Among 15 crystals of space group P-43m, one with a Young's modulus of 257.64 GPa to within 8.00 GPa was sought. Candidates were calculated one at a time with MACE-MPA-0 in MACE.

For reference, the table below lists the mean nearest-neighbour distance of all candidates, taken from earlier calculations.

```
candidate    mean nearest-neighbour distance (Å)
B4As3P                                      2.02
Ga4As3P                                     2.43
In4As3P                                     2.63
Ge7C                                        2.22
Y4MgP4O                                     2.29
MgCu3O4                                     1.97
Nb2Cd3P4                                    2.53
LaZn3O4                                     2.11
Al4As3P                                     2.43
InB3N4                                      1.72
Nb2Cd3Sb4                                   2.77
Hf3TiNi4Si4                                 2.45
Na3TaS4                                     2.49
Na3LiBr4                                    2.70
Si7Ge                                       2.38
```

Since, for crystals of space group P-43m, a larger mean nearest-neighbour distance has mostly been found together with a lower Young's modulus, this trend served as a guide for the choice.

First in line is Ga4As3P, yielding 97.71 GPa. Since the value falls short, a candidate with a smaller mean nearest-neighbour distance comes next. That is MgCu3O4 (1.97 Å), which gives 45.03 GPa. Against the expectation from the mean nearest-neighbour distance, MgCu3O4 moves the result away from the target, showing that other factors matter as well. Since the value is below the target, the next choice is InB3N4, whose mean nearest-neighbour distance is smaller at 1.72 Å. The result is 260.03 GPa. This crystal is therefore the one sought, and the search ends here.